For In4SbAsP2 (Pmm2), the share of In replaced by Al is varied until the lattice parameter c reaches 5.725 Å, within 0.020 Å. Each value comes from PET-OMat-S in UPET. Only the settings 0, 25, 50, 75 and 100 % are available for runs.

A first run at 0 % yields 6.195 Å. 50 % is tried next and gives 5.970 Å. It was the only direction left, because the first run used an extreme setting and its value was too high. This moves toward the target without reaching it. Going on to 75 % gives 5.869 Å. The change was in the right direction but too small. A run at 100 % yields 5.738 Å. That is close enough to the target of 5.725 Å, and no further runs are needed.